For Os (hcp) we are looking for the biaxial strain in the (0001) plane that gives a density of 22.020 g/cm³, with a tolerance of 0.040 g/cm³. The calculations use PBEsol in the unnamed code. The list of possible settings is short: 0, +0.75, +1.5 and +2.25 %. Nothing outside that list can be run.

First we try 0 %. The result is 22.738 g/cm³. Here the physics tells us where to go: stretching a crystal usually lowers its density. Our value is too high, so we step to +1.5 % and get 22.251 g/cm³. A straight line through the two most recent points crosses the target at about +2.21 %. Running at the nearest setting, +2.25 %, gives 22.020 g/cm³. Close enough, so no further runs are needed.

To keep track, this is the full list of runs, in the order they were done.

```
strain (%),density (g/cm³)
0,22.738
1.5,22.251
2.25,22.020
```